Out of 14 point defects in crystals that contain germanium, which one comes to a substitution energy of 1.263 eV, within 0.080 eV? We check the candidates one after another with PET-MAD-S 1.6 in UPET.

The change in volume per atom of every candidate is known from previous calculations. Here they are:

| candidate | crystal structure | defect | change in volume (%) |
|---|---|---|---|
| BaSrZrGeO6 | F-43m | La-doped, cell of 40 atoms | -0.42 |
| SiGe6 | C2/m | Bi-doped, cell of 28 atoms | 3.13 |
| Si2Ge5Sn | P3m1 | Tl-doped, cell of 32 atoms | 0.09 |
| Pd6SiGe2 | P-6 | Al-doped, cell of 27 atoms | -0.26 |
| W2MoSi4Ge2 | Fmm2 | V-doped, cell of 27 atoms | -0.74 |
| Si3Ge7 | Imm2 | Sb-doped, cell of 30 atoms | 2.45 |
| Hf4Co7Ge6 | Im-3m | Zr-doped, cell of 34 atoms | 0.22 |
| SiGe9 | R3m | In-doped, cell of 40 atoms | 1.22 |
| Si5Ge | Cm | As-doped, cell of 36 atoms | 0.23 |
| SiGe | I-4m2 | Al-doped, cell of 30 atoms | 0.91 |
| ZnGeP2 | P-4m2 | Si-doped, cell of 32 atoms | 0.41 |
| Si6GeSn | P-42m | Sb-doped, cell of 32 atoms | 1.42 |
| Co3NiSi3Ge | R3 | Cu-doped, cell of 32 atoms | -0.32 |
| Si4GeC3 | Pmm2 | Ga-doped, cell of 32 atoms | 0.45 |

Previous results give us a rule of thumb for point defects in crystals that contain germanium. When their change in volume per atom is larger, their substitution energy is mostly higher too, and this guides the choice.

The search begins with V-doped W2MoSi4Ge2, giving -0.340 eV.

Since the value falls short, we look for a larger change in volume per atom and choose Sb-doped Si6GeSn, with 1.42 %. Its result is 0.571 eV.

The last two results, joined by a straight line, reach the target at a change in volume per atom of about 3.06 %. Among the remaining crystals, Bi-doped SiGe6 is nearest with 3.13 %, giving 1.282 eV.

This crystal fits the target of 1.263 eV, and the search ends here.